This section follows a search through 8 crystals of space group Cmc2_1 that contain arsenic for a bulk modulus of 34.6 GPa, with a tolerance of 4.0 GPa, where each candidate was calculated in turn with PET-MAD-S 1.6 in UPET.

For each candidate, the volume per atom is already known from previous calculations and is shown below.

| candidate | volume per atom (Å³) |
|---|---|
| In3As2P | 27.5 |
| Si2As2O | 20.4 |
| Ba2SnAs2 | 33.3 |
| KYCdAs2 | 26.9 |
| Mg2AsN3 | 12.0 |
| Ga3As2N | 18.2 |
| WAs2 | 17.2 |
| Al3SbAs2 | 25.0 |

Among crystals of space group Cmc2_1 that contain arsenic, a larger volume per atom has mostly gone along with a lower bulk modulus in earlier results, which served as a guide in this search.

The first candidate is KYCdAs2, whose bulk modulus comes out as 47.4 GPa.

The value is too high, which points to a crystal with a larger volume per atom, and In3As2P, whose volume per atom is 27.5 Å³, yields 59.1 GPa.

The value for In3As2P runs counter to the rule of thumb and moves away from the target, so the volume per atom alone does not settle the matter, and the search continues. To bring the value down, the search moves to a larger volume per atom and takes Ba2SnAs2 (33.3 Å³), which gives 34.9 GPa.

The value is close enough to 34.6 GPa to identify this crystal as the one sought, after three runs.